Which of 16 films that contain oxygen has a minimum direct gap of 3.59 eV, within 0.20 eV? To find out, I calculated the minimum direct gap with PBE in VASP for one candidate after another. For reference, this table shows the mean nearest-neighbour distance of each candidate from earlier calculations.

```
candidate,crystal structure,film,mean nearest-neighbour distance (Å)
LiBiO3(11-20),R-3c,5.5 Å,2.00
MgO(110),zinc blende,9.8 Å,1.95
LaLu2ScO6(11-20),–,"8 Å, Sc at the surface",2.09
Na2BiSbO4(100),C2,8.8 Å,2.12
MgHf2O5(010),Cmcm,10.4 Å,1.98
Ti3Se2O4(001),–,"7 Å, Se at the surface",2.06
BaAgO2(001),Cmcm,4.4 Å,2.19
ScInCu2O4(11-20),P-3m1,8.3 Å,1.91
TaGaO4(010),Pmc2_1,5.0 Å,1.96
SiO2(100),rutile,10.6 Å,1.75
Ce2ZrO6(10-10),P-3m1,13.2 Å,2.17
Li2CO3(001),C2/c,8.7 Å,1.50
Mg3Zn2Sn3O8(100),–,"8 Å, Sn at the surface",2.08
HfSnO4(010),Cmmm,10.3 Å,2.04
AlGaO3(0001),R-3,8.9 Å,1.87
LiBO2(110),I-42d,6.0 Å,1.54
```

I chose candidates using a trend from earlier results for films that contain oxygen. Within this group, a larger mean nearest-neighbour distance is mostly accompanied by a smaller minimum direct gap.

1. I calculated Ce2ZrO6(10-10) first. The result was 1.77 eV.
2. The result was below the target, so the next run was MgO(110), with its smaller mean nearest-neighbour distance of 1.95 Å. It gave 3.03 eV.
3. A linear estimate from the last two results points to a mean nearest-neighbour distance of about 1.85 Å. Among those left, AlGaO3(0001) with 1.87 Å comes closest, and its result was 3.46 eV.

This crystal is the one I was looking for, so the search ends here.